# The strain along [1-100] under uniaxial stress required for a target mean nearest-neighbour distance in Zr3Hf2C5 (R-3m)

We sought the strain along [1-100] under uniaxial stress at which the mean nearest-neighbour distance of Zr3Hf2C5 (R-3m) reaches 2.3029 Å within 0.0007 Å, using PET-OMAD-S calculations in UPET. Calculations are available only at the following settings: -1.5, -1, -0.5 and 0 %.

The first setting, 0 %, gives a value of 2.3175 Å.

It is known that stretching a crystal usually moves its atoms apart. As the value so far was too high, the search moved to -0.5 %, where the result was 2.3125 Å.

A straight line through the last two runs reaches the target at about -1.46 %. The nearest available setting, -1.5 %, gives 2.3025 Å.

This lies within the tolerance of the target value, and the search therefore stops here.

The complete set of runs is given in the following table, ordered as they were performed.

```
strain (%)  mean nearest-neighbour distance (Å)
0                                        2.3175
-0.5                                     2.3125
-1.5                                     2.3025
```